We asked at which share of B replaced by Al the bulk modulus of BN (P-6m2) reaches 137 GPa, to within 2 GPa, and answered this with rVV10 calculations in the unnamed plane-wave code. The setting can take only the values 0, 16.7, 83.3 and 100 %, and no other values were available for the calculations.

The first run, at 83.3 %, gives 94 GPa. The value is below the target. Since one run alone cannot tell us which way to go, we tried 16.7 % next and obtained 124 GPa. This moved toward the target but fell short of it. Going further, to 0 %, gives 136 GPa. This is within the tolerance, so the search is complete.